To find a crystal with a change in volume per atom of 5.035 % within 0.200 % among 10 bismuth-doped crystals, candidates are calculated one after another with PBEsol in VASP. Values of the distance to the site's neighbours, known from earlier calculations, are given for each candidate in the table below.

| candidate | crystal structure | defect | mean distance to neighbours (Å) |
|---|---|---|---|
| Mg3TeC | Pm-3m | Bi-doped, cell of 40 atoms | 3.13 |
| ZrHfTiN3 | P3m1 | Bi-doped, cell of 24 atoms | 2.34 |
| SnSiO4 | Cmmm | Bi-doped, +2% biaxial strain in the (001) plane, cell of 24 atoms | 2.17 |
| Ti3VO8 | Cmmm | Bi-doped, cell of 24 atoms | 2.25 |
| Nb2VCN2 | P-6m2 | Bi-doped, cell of 24 atoms | 2.36 |
| Sn2Pb3Se3S2 | Cm | Bi-doped, cell of 30 atoms | 2.91 |
| SiGe3Sn2N8 | Pm | Bi-doped, cell of 28 atoms | 2.16 |
| Si2GeN4 | Cc | Bi-doped, cell of 28 atoms | 2.15 |
| TaNb2N3 | P-6m2 | Bi-doped, +1.5% biaxial strain in the (0001) plane, cell of 24 atoms | 2.42 |
| Zn3CdSeS3 | Pm | Bi-doped, +1% biaxial strain in the (001) plane, cell of 32 atoms | 2.65 |

For bismuth-doped crystals, earlier results link a larger distance to the site's neighbours with a smaller change in volume per atom in most cases, which indicates where to look next. First, Bi-doped SiGe3Sn2N8 is calculated, giving a change in volume per atom of 0.963 %. The value is too low, which points to a smaller distance to the site's neighbours. The next candidate, Bi-doped Si2GeN4 at 2.15 Å, gives 4.898 %. This is the crystal that matches 5.035 %, found after two runs.